A search was made among 11 crystals of space group Fd-3m for an elastic constant C44 of 45.09 GPa, within 2.00 GPa, with each candidate calculated in turn using PBEsol in the unnamed code.

For each candidate, the formation energy obtained in earlier calculations is listed in the table that follows.

```
candidate  formation energy (eV/atom)
Hf2Sb2O7                      −2.3445
NaIn                          −0.1552
Si2Sb2O7                      −1.9124
Lu2Ti2O7                      −3.3690
Sc2Zr2O7                      −3.3233
Lu2Zr2O7                      −3.4671
Ni3S4                         −0.4922
Si2C                           0.5906
Lu2Sn2O7                      −2.6078
Sr2NF                         −1.9242
Lu2Hf2O7                      −3.5086
```

In earlier results for crystals of space group Fd-3m, crystals whose formation energy was higher mostly had a lower elastic constant C44. Candidates were chosen with this in mind.

The first candidate was Sc2Zr2O7, whose elastic constant C44 came out as 63.76 GPa.

To lower the result, a candidate with a higher formation energy was selected, namely Hf2Sb2O7 (−2.3445 eV/atom). It gave 71.71 GPa.

Against the expected tendency, Hf2Sb2O7 gave a value further from the target, so the formation energy could not account for everything. Being too high, the result led to the choice of Ni3S4, a crystal with a higher formation energy of −0.4922 eV/atom, which yielded 45.17 GPa.

The crystal was therefore the one sought, and the search concluded.